Which share of Se replaced by S gives Ga4TeSe3 (P3m1) a lattice parameter c of 15.98 Å, within 0.02 Å? Runs with PET-OMat-S+D3(BJ) in UPET settle the question. Calculations are available only at the following settings: 0, 33.3, 50, 83.3 and 100 %.

At 33.3 %, the first run yields 15.85 Å. The result lies below the target, and one run cannot show which way to move. The run at 50 % gives 15.82 Å. The last step went the wrong way, so the next run is on the other side, at 0 %. It gives 15.99 Å. This is within the tolerance, which ends the search after three runs. Interpolation between the runs places exactly 15.98 Å at about 2.4 %.